# Finding the biaxial strain in the (0001) plane at which SrLi2HfGe2 (P-62m) reaches the wanted volume per atom

We want to know at which biaxial strain in the (0001) plane the volume per atom of SrLi2HfGe2 (P-62m) comes to 20.715 Å³, give or take 0.020 Å³. The calculations were done with PBE in GPAW. Keep in mind that we can run it at -0.5, 0, +0.5 and +1 %, and at no other setting.

The first setting tried was 0 %, and it gave 20.516 Å³.

The value so far is too low. Since stretching a crystal usually gives it more volume, the next setting belongs on the side that corrects this, so I tried +0.5 %, which gives 20.616 Å³.

Drawing a straight line through the last two results puts the target at roughly +0.99 %. The closest setting I could use was +1 %, and it gave 20.709 Å³.

That meets the target within the tolerance, so there was no need to go further. In all, the search used three runs.